Among 13 sulfur vacancies, one with a defect formation energy of 3.602 eV to within 0.100 eV is sought. Candidates are calculated one after another, using PBE+D3(BJ) in the unnamed code.

Earlier calculations give the following values of maximum shift of a host atom for the candidates.

| candidate | crystal structure | defect | max. shift of a host atom (Å) |
|---|---|---|---|
| NbWTeS3 | P3m1 | S vacancy (site 2 of 3), cell of 23 atoms | 0.04 |
| WMo3S8 | Pmm2 | S vacancy (site 1 of 4), cell of 23 atoms | 0.04 |
| ZrTi2Se5S | P3m1 | S vacancy, cell of 35 atoms | 0.04 |
| PtSeS | P3m1 | S vacancy (site 4 of 4), cell of 35 atoms | 0.12 |
| W3MoTe4S4 | Pm | S vacancy (site 4 of 4), cell of 23 atoms | 0.09 |
| VSeS | P-6m2 | S vacancy (site 1 of 2), cell of 35 atoms | 1.21 |
| SiSnS4 | P-4m2 | S vacancy (next to 2 Sn), cell of 23 atoms | 0.25 |
| V2TeSeS2 | P3m1 | S vacancy (site 3 of 4), cell of 35 atoms | 2.44 |
| Mo4Te3Se4S | P3m1 | S vacancy, cell of 47 atoms | 0.08 |
| TiSnSeS3 | P3m1 | S vacancy (site 2 of 3), +1.6% biaxial strain in the (0001) plane, cell of 23 atoms | 0.31 |
| LiTi3S6 | P-3m1 | S vacancy (site 3 of 3), cell of 39 atoms | 0.07 |
| GaTlSeS | P3m1 | S vacancy (next to 3 Tl), cell of 31 atoms | 1.02 |
| Ta3NbSeS7 | P3m1 | S vacancy (site 6 of 7), cell of 35 atoms | 0.56 |

Within sulfur vacancies, earlier results associate a larger maximum shift of a host atom mostly with a lower defect formation energy, which guides the choice.

1. Starting with the S vacancy in SiSnS4, the calculated defect formation energy is 0.950 eV.
2. This is below the target, so a crystal with a smaller maximum shift of a host atom is taken next: the S vacancy in NbWTeS3, with a maximum shift of a host atom of 0.04 Å. It gives 3.830 eV.
3. A straight line through the last two results places the target at a maximum shift of a host atom of about 0.06 Å. Of the remaining candidates, the S vacancy in LiTi3S6 comes closest, at 0.07 Å, and gives 3.917 eV.
4. Contrary to expectation from the maximum shift of a host atom, the result for the S vacancy in LiTi3S6 is further from the target. The search proceeds with the remaining candidates. With the value too high, the next choice is the S vacancy in W3MoTe4S4, whose maximum shift of a host atom of 0.09 Å is larger. The calculation gives 3.607 eV.

This meets the target within the tolerance, and the crystal sought is thus identified.